Worked example: choosing from crystals of space group C2/m that contain selenium by effective electron mass

Among 14 crystals of space group C2/m that contain selenium, which one has an effective electron mass equal to 0.226 mₑ, to within 0.010 mₑ? We answer this by calculating the effective electron mass of candidates in turn, using PBE in VASP. We begin with the band gap of each candidate, known from previous calculations and set out below.

| candidate | band gap (eV) |
|---|---|
| Mg6ZnCdSe8 | 0.541 |
| Cd2SeSO8 | 1.981 |
| Mg4ZnSe5 | 1.005 |
| TlBiTeSe | 0.392 |
| LuAlSe3 | 1.246 |
| TlAg3Se2 | 0.343 |
| Mg6ZnGeSe8 | 0.641 |
| Ba2LaNbSe6 | 0.426 |
| Cs2Ni2PdSe4 | 0.656 |
| Lu4HfSe4O4 | 0.915 |
| Ca4SeCI2 | 0.898 |
| Pb12TeSeS10 | 0.412 |
| KNa3Se2 | 1.489 |
| LiTl2Bi3Se6 | 0.446 |

Among crystals of space group C2/m that contain selenium, a larger band gap has mostly gone with a larger effective electron mass in earlier results, and this guides which candidate to try. For the first candidate, Pb12TeSeS10, we obtain an effective electron mass of 0.161 mₑ. The target has not been reached, and so the next choice is Mg6ZnCdSe8, with a larger band gap (0.541 eV). This gives 0.225 mₑ. The answer is Mg6ZnCdSe8, which gives 0.225 mₑ. This took two runs.